Finding a specified band gap among crystals that contain sulfur

Among 12 crystals that contain sulfur, we seek one whose band gap equals 1.8 eV within 0.1 eV. The band gap is computed with PBE in FLEUR, for a single candidate per run. Structural relaxation was done beforehand, with PBEsol.

We already know the mean atomic mass of all candidates, as listed here.

| candidate | mean atomic mass (u) |
|---|---|
| Sn2SeS (P4/mmm) | 87 |
| Y2Se2S (P-6m2) | 74 |
| MgZn2CdSe2S2 (P2) | 61 |
| Hg2SeS (P-4m2) | 128 |
| K2BaS2 (P-3m1) | 56 |
| MgPb3S4 (R-3m) | 97 |
| Hg2SeS (R-3m) | 128 |
| Pb3Se2S (P-3m1) | 135 |
| NaTaSO2 (P4/mmm) | 54 |
| InCuSO (R3m) | 57 |
| Sr4SeS3 (Pm-3m) | 66 |
| Pb2TeS (P4/mmm) | 144 |

Previous results for crystals that contain sulfur suggest a rule we can use here: a higher mean atomic mass mostly comes with a smaller band gap. We pick candidates accordingly.

1. Run 1: Sr4SeS3, which gives 2.4 eV.
2. The result is above the target. We therefore choose a candidate with a higher mean atomic mass, namely Sn2SeS (87 u), and obtain 0.0 eV.
3. A straight line through the two latest points gives a mean atomic mass of about 71 u. The nearest candidate left is Y2Se2S (74 u), which gives 0.9 eV.

Here the search is closed with a negative result. The wanted crystal, aimed at 1.8 eV, should have a mean atomic mass from 66 u to 74 u, judging by the guiding rule and the data at hand. No untried candidate has a mean atomic mass there. Of all three runs, the one closest to the goal gave 2.4 eV for Sr4SeS3.